**Finding the strain along [001] under uniaxial stress that gives TiSi2 (Fddd) a chosen mean nearest-neighbour distance**

The aim is to find the strain along [001] under uniaxial stress at which TiSi2 (Fddd) has a mean nearest-neighbour distance of 2.582 Å, within 0.003 Å. The runs use PBE in VASP 6.6.1. Runs can be made at 0, +1, +2 and +3 % only.

At 0 %, the first result is 2.541 Å. So far the value was too low. The search moved to +2 % because stretching a crystal usually moves its atoms apart. This run gave 2.573 Å. The last two runs define a straight line. It meets the target at about +2.6 %. The next run is at +3 %, the nearest setting. The result is 2.589 Å. Neither +2 % nor +3 % gives a result within the tolerance, although the target of 2.582 Å lies between them. They are neighbouring settings. The closer value, 2.589 Å, belongs to +3 %. A straight line between the two results reaches the target at about +2.6 %.